Finding a crystal with a set effective electron mass among crystals that contain aluminium

Which of 8 crystals that contain aluminium has an effective electron mass of 0.214 mₑ, to within 0.010 mₑ? We calculate the effective electron mass with WC in Quantum ESPRESSO, one candidate at a time. Before these calculations, the structures were relaxed with a different method, r2SCAN. We start from values of minimum direct gap that were already calculated for every candidate:

```
candidate         structure  minimum direct gap (eV)
SrAlSnH                P3m1                     1.22
AlBN2                   R3m                     3.92
La2YAl3O9             P-3m1                     3.42
Al4As3P                Amm2                     1.29
Al2AgAuO4             P-6m2                     1.83
YAlO3      cubic perovskite                     3.42
LaAl2BiO6             P-3m1                     2.47
Al4SbAs3               Amm2                     0.66
```

A useful guide comes from earlier results for crystals that contain aluminium. Those with a larger minimum direct gap mostly have a larger effective electron mass, so we pick candidates with this in mind.

The search opens with La2YAl3O9. Its effective electron mass is 0.494 mₑ. Since we are above the target, we choose a crystal with a smaller minimum direct gap. SrAlSnH, at 1.22 eV, gives 0.217 mₑ. This crystal meets the requirement, which completes the search.